This part searches for a value of the biaxial strain in the (0001) plane that brings the volume per atom of Nb3MoN4 (P-6m2) to 10.682 Å³. Results within 0.009 Å³ count as a match. The method is CHGNet 0.3.0, and the program is the chgnet package. Results can be computed for 0, +0.5, +1 and +1.5 %, but not for any other setting.

At 0 %, the first run gives 10.654 Å³. So far the result is too low. Since stretching a crystal usually gives it more volume, the next setting should be +0.5 %. The run with +0.5 % gives 10.699 Å³. The target of 10.682 Å³ cannot be met with the available settings. It lies between the results of the neighbours 0 % and +0.5 %. Both results are outside the tolerance. The nearest is +0.5 %, at 10.699 Å³. The target would be reached at about +0.31 % on a straight line between them.